# Setting the volume per atom of Pt (fcc) by variation of pressure

The question is at which pressure the volume per atom of Pt (fcc) reaches 14.799 Å³, within 0.030 Å³. Calculations with r2SCAN in GPAW 26.7.0 are used to answer it. The accessible settings are limited to 0, 3, 6 and 12 GPa, and the answer is therefore confined to these values.

The first run, at 0 GPa, gave 15.391 Å³. It is known that pressure lowers the volume per atom. As the present value is too high, the search moved to 3 GPa, which gave 15.224 Å³. According to a linear estimate based on the last two runs, the target lies at about 10.6 GPa. The nearest possible setting is 12 GPa, and it gave 14.781 Å³. This result falls within the accepted tolerance around the target of 14.799 Å³. No further setting was tested.

The following table lists the runs in the order of their execution.

```
pressure (GPa)  volume per atom (Å³)
0                             15.391
3                             15.224
12                            14.781
```